Tuning the effective hole mass of Ti2Pt2SiGe (R3m) through the biaxial strain in the (11-20) plane

This search looks for the biaxial strain in the (11-20) plane that gives Ti2Pt2SiGe (R3m) an effective hole mass of 0.740 mₑ, within 0.004 mₑ. Each run is a calculation with PBEsol in the unnamed plane-wave code. Runs were possible at a fixed set of values, namely -1, 0, +1 and +2 %.

The first run, at 0 %, gives 0.698 mₑ.

The value is too low. One run cannot tell us the direction, so we try +1 % next. The result is 0.678 mₑ.

The last step went the wrong way. So the next run is at −1 %, on the other side. It gives 0.742 mₑ.

This result is close enough to the target of 0.740 mₑ. The search is over after three runs.